# The net spin moment per atom of crystals of two elements: locating a match

We search among 12 crystals of two elements for one with a net spin moment per atom of 0.577 μB within 0.050 μB, computing one candidate after the other with mBEEF in VASP. All structures were relaxed with PBEsol before these calculations.

For each candidate, the table gives the density of states near the Fermi level known from earlier calculations.

| candidate | DOS within 0.2 eV of the Fermi level (states/eV per atom) |
|---|---|
| Al2Fe5 (R-3m) | 0.657 |
| YCo2 (cubic Laves) | 0.740 |
| Fe3Sn (P6_3/mmc) | 0.550 |
| Nb2Co7 (C2/m) | 0.991 |
| Al2Ru5 (R-3m) | 0.675 |
| FeNi (P4/mmm) | 0.590 |
| CoNi (P4/mmm) | 0.629 |
| MnAl (P4/mmm) | 0.488 |
| Co3Mo (P6_3/mmc) | 0.677 |
| MnPd5 (Cmmm) | 0.676 |
| MnPt7 (Cmmm) | 1.034 |
| MnPt5 (Cmmm) | 0.830 |

Earlier results on crystals of two elements guide the search. In that group, crystals whose density of states near the Fermi level is higher mostly have a smaller net spin moment per atom.

We start with MnPt5, which gives 0.804 μB. The result exceeds the target. Next comes Nb2Co7, whose density of states near the Fermi level is higher at 0.991 states/eV per atom, and it yields 0.944 μB. This result for Nb2Co7 departs from the target despite its density of states near the Fermi level, so the rule of thumb has limits. The search goes on. We need a higher density of states near the Fermi level and take MnPt7, with 1.034 states/eV per atom. It returns 0.590 μB. The result satisfies the target 0.577 μB, so the search ends here. It takes three runs.